Among 13 crystals that contain nitrogen, the one with a density of 7.0 g/cm³, within 0.3 g/cm³, is sought. The density is calculated for one candidate at a time, with HSE06 in the unnamed plane-wave code.

The candidates are listed below, with their known mean atomic mass.

| candidate | mean atomic mass (u) |
|---|---|
| In5As2PN2 (R3m) | 78.3 |
| VMoN2 (P312) | 43.7 |
| CdHgC2N4 (P-3m1) | 49.1 |
| Ti2NbMoN2 (Imm2) | 52.1 |
| NbN (rock salt) | 53.5 |
| Ti2N (CdI2 type) | 36.6 |
| Nb3VCN3 (P3m1) | 48.0 |
| HfTaCN (R3m) | 96.4 |
| TiV2MoN4 (P3m1) | 37.7 |
| WMo3N4 (P-6m2) | 66.0 |
| Ta5Mo3N8 (Amm2) | 81.5 |
| Ga3PN2 (Cmc2_1) | 44.7 |
| TaN (NiAs type) | 97.5 |

Earlier results for crystals that contain nitrogen show that those with a higher mean atomic mass mostly have a higher density. This is used to guide the choice.

For Ta5Mo3N8, taken first, a density of 13.2 g/cm³ is found. This is too high. So a crystal with a lower mean atomic mass is taken next: VMoN2, with 43.7 u. It gives 8.0 g/cm³. The value is too high. The next candidate, TiV2MoN4, has a lower mean atomic mass (37.7 u). For it, 7.0 g/cm³ is obtained. The target of 7.0 g/cm³ is met by this crystal. The search stops here.